We determine, with Stillinger-Weber calculations in LAMMPS, the biaxial strain in the (0001) plane that brings the strain normal to the plane of CdS (wurtzite) to -0.392 % within 0.070 %. Calculations are available only at -1.5, -0.75, +0.75 and +1.5 %.

A first calculation at +1.5 % gives -0.735 %. The value so far is too low. Since a crystal that is stretched in a plane usually gets thinner across it, the next setting is +0.75 %, which gives -0.366 %. With this result inside the tolerance, the search is complete after two runs. An exact value of -0.392 % corresponds, by interpolation between the runs, to about +0.803 %.